### Identification of a crystal with a specified mean nearest-neighbour distance among crystals that contain germanium

The aim is to identify which of 11 crystals that contain germanium has a mean nearest-neighbour distance of 2.510 Å, within 0.020 Å. The mean nearest-neighbour distance is calculated for one candidate at a time with rSCAN in VASP.

The mean atomic mass of each candidate is already known and is listed below.

```
candidate    structure  mean atomic mass (u)
Ge3Sn            Fm-3m                 84.15
NiSiGe          P4/nmm                 53.14
EuNiGe3           I4mm                 85.71
Si3GeSn4          Pmm2                 78.97
Si2GeSnO8           P1                 31.29
Nb2GeC        P6_3/mmc                 67.61
SiGe5Sn2          P3m1                 78.58
Si3Ge7             R3m                 59.27
PdIrGe          P4/nmm                123.76
GeBi2Te2Se2       R-3m                129.10
ZrTi2Si2Ge        Cmmm                 52.63
```

The choice of candidates is guided by earlier results for crystals that contain germanium, in which a higher mean atomic mass mostly goes with a larger mean nearest-neighbour distance.

A first calculation for Ge3Sn gave a mean nearest-neighbour distance of 2.998 Å.

As the last result is too high, Si2GeSnO8, with a lower mean atomic mass (31.29 u), was calculated next and gave 1.687 Å.

Joining the last two results by a straight line, the target corresponds to a mean atomic mass of approximately 64.47 u. The calculation for Nb2GeC, the nearest remaining candidate at 67.61 u, gave 2.345 Å.

A straight line through the last two results put the target at a mean atomic mass of about 76.72 u. Of the remaining candidates, SiGe5Sn2 came nearest (78.58 u) and gave 2.495 Å.

The target of 2.510 Å is thereby met within the tolerance, and this crystal is identified as the one sought.